The task was to set the biaxial strain in the (001) plane so that SrZnPt (Ima2) had a volume per atom of 22.38 Å³, within 0.04 Å³. Calculations with PBE in GPAW 26.7.0 answered it. We could run the calculations at -1.6, -0.8, 0, +0.8 and +1.6 % and at no other settings.

The search began at −0.8 %, which gave 22.50 Å³. Stretching a crystal usually gives it more volume. The value so far was too high, so this fixed the side to search. We ran −1.6 % and obtained 22.30 Å³. We stopped here. The neighbours −1.6 % and −0.8 % gave results on either side of the target of 22.38 Å³, but both fell outside the tolerance. The closer was −1.6 %, at 22.30 Å³. Interpolating linearly between them gave roughly −1.28 %.